Search among crystals that contain zinc for a target formation energy

The question was which of 10 crystals that contain zinc came to a formation energy of -0.6480 eV/atom, within 0.0400 eV/atom. Candidates were calculated one after the other with vdW-DF3-opt2 in Quantum ESPRESSO. Listed below is the mean atomic mass of each candidate, known in advance.

```
candidate              mean atomic mass (u)
ZnSiBiSb (I2_12_12_1)                106.05
Zn4SeS3 (P-43m)                       54.58
Zn2CdS3 (Imm2)                        56.56
MgZnGaAgS4 (I-4)                      49.44
Zn2BeS3 (Imm2)                        39.33
Zn2GaAgS4 (I-42m)                     54.57
Zn4Se3S (P-43m)                       66.31
Zn2AlCu5 (I4/mmm)                     59.43
ZnSiSbP (I2_12_12_1)                  61.55
ZnSiSbAs (I2_12_12_1)                 72.54
```

Guide for the choice: in earlier results for crystals that contain zinc, those with a higher mean atomic mass mostly also had a higher formation energy.

Started with ZnSiBiSb, which gave 0.1504 eV/atom.

To bring the value down toward the target, a lower mean atomic mass was tried: ZnSiSbAs, at 72.54 u, which gave -0.0256 eV/atom.

The last result was above the target. Next was MgZnGaAgS4, chosen for its lower mean atomic mass of 49.44 u, and it gave -0.9075 eV/atom.

A straight line through the last two results put the target at a mean atomic mass of about 56.24 u. Of those left, Zn2CdS3 came nearest (56.56 u) and gave -0.8425 eV/atom.

To bring the value up toward the target, a higher mean atomic mass was tried: Zn4Se3S, at 66.31 u, which gave -0.7196 eV/atom.

Stopped the search after five runs. The results and the search rule placed the mean atomic mass of the wanted crystal between 66.31 u and 72.54 u. No remaining candidate had a mean atomic mass in that range. The closest was Zn4Se3S, with -0.7196 eV/atom.